## Biaxial strain in the (100) plane required for a target density in In3SbAsP (Imm2)

The biaxial strain in the (100) plane at which the density of In3SbAsP (Imm2) reaches 5.32 g/cm³, within 0.01 g/cm³, is sought by calculations with PET-MAD-S 1.6 in UPET. The available settings are limited to -0.75, 0, +0.75 and +1.5 %.

A value of 5.42 g/cm³ results from the initial run at −0.75 %.

The value obtained so far is too high. Since stretching a crystal usually lowers its density, +0.75 % was run next, and 5.32 g/cm³ was obtained. This is within the tolerance, and the search ends after two runs.